**Tuning the maximum zone-centre phonon frequency without LO shift of Ba2LaRuO6 (P-1) by biaxial strain in the (100) plane**

We look for the biaxial strain in the (100) plane at which the maximum zone-centre phonon frequency without LO shift of Ba2LaRuO6 (P-1) reaches 716 cm⁻¹, within 1 cm⁻¹, using MACE-MPA-0+D3(BJ) in MACE. The available settings are -0.5, 0, +0.5 and +1 %, and runs are limited to these.

The first run, at 0 %, gives 720 cm⁻¹.
The value is above the target. With only one point, the direction is unclear, so we try +0.5 % and get 716 cm⁻¹.
Since this falls within the tolerance, no further run is needed.